Searching crystals of space group I4_1/a for a target minimum optical phonon frequency

This search goes through 15 crystals of space group I4_1/a one at a time, calculating the minimum optical phonon frequency with PBE in VASP, until one reaches 182.37 cm⁻¹ within 5.00 cm⁻¹.

For all candidates the mean atomic mass is already available:

```
candidate  mean atomic mass (u)
RbIO4                        46
KIO4                         38
CaWO4                        48
ScTaO4                       48
Li4HN                         7
BiVO4                        54
LaNbO4                       49
Li4PH                        10
NaIO4                        36
Li4AsH                       17
NbAlO4                       31
NaAlH4                        9
KTcO4                        33
CaMoO4                       33
CaSeO4                       31
```

For crystals of space group I4_1/a, earlier results show that a higher mean atomic mass mostly goes with a lower minimum optical phonon frequency. The choice of candidate follows this.

1. Starting with CaSeO4, we obtain 136.73 cm⁻¹.
2. The result is below the target, so we moved to Li4AsH, whose mean atomic mass is lower at 17 u. It gives 83.70 cm⁻¹.
3. For Li4AsH the value went the wrong way despite the rule of thumb, which shows that the mean atomic mass does not decide everything. We carried on. Since the value falls short, we chose Li4HN, with a lower mean atomic mass of 7 u, and obtained 181.17 cm⁻¹.

So this is the one, and the search is complete after three runs.